Which of 14 crystals that contain selenium has a volume per atom of 29.6 Å³, within 0.4 Å³? The volume per atom is calculated for one candidate at a time with PBE+rVV10L in VASP. Below, each candidate appears with its known mean atomic mass.

```
candidate,structure,mean atomic mass (u)
PbSe,rock salt,143.1
RuSe2,Pa-3,86.3
Ge4SnSeS4,R3m,61.6
Mo2Te3Se,P3m1,108.9
MoSe2,CdI2 type,84.6
Ti2SeS3,P3m1,45.1
Sc2Ge2Se5,P-3m1,70.0
BaSrZr2Se6,P-6m2,88.1
TiWTe2Se2,P3m1,107.5
MoTeSe,P-3m1,100.8
WSeS,P-3m1,98.3
Cd2TeSe,P4mm,107.8
LiInSe2,Pna2_1,69.9
SnPb3Se4,Pm-3m,132.0
```

For crystals that contain selenium, earlier results point to a trend: a higher mean atomic mass mostly comes with a larger volume per atom. The choice of candidates follows it.

1. First comes Ti2SeS3, whose volume per atom comes out as 20.2 Å³.
2. This is too low, so a crystal with a higher mean atomic mass comes next: Mo2Te3Se, whose mean atomic mass is 108.9 u. It gives 24.2 Å³.
3. With the value below the target, PbSe is tried next for its higher mean atomic mass of 143.1 u. The result is 29.4 Å³.

With this crystal found, the search is complete after three runs.